At what biaxial strain in the (001) plane does Ta3V (P2/m) have a density of 14.89 g/cm³, to within 0.01 g/cm³? I find out with calculations in UPET 0.3.1, using PET-OMAD-S. I can only run calculations at the following settings: -1.6, -0.8, 0, +0.8 and +1.6 %.

I start at 0 % and obtain 14.84 g/cm³. The value so far is too low. Since stretching a crystal usually lowers its density, I move to −0.8 %, which gives 14.89 g/cm³. With this value inside the tolerance, the search is complete after two runs.